The pressure at which Si3PbC (C2/m) has the wanted lattice parameter b

The question is which pressure gives Si3PbC (C2/m) a lattice parameter b of 3.111 Å, to within 0.005 Å. I answered it with rev-vdW-DF2 calculations in VASP 6.6.1. Runs are only available at 0, 2, 4 and 8 GPa.

At 4 GPa the result is 3.063 Å. So far the result is too low. Because pressure usually shortens the lattice parameters, the setting moves to 2 GPa, which gives 3.086 Å.

A linear estimate from the last two runs points to about −0.2 GPa, so I ran the nearest setting, 0 GPa: 3.113 Å. Close enough to 3.111 Å, so that ends the search after three runs.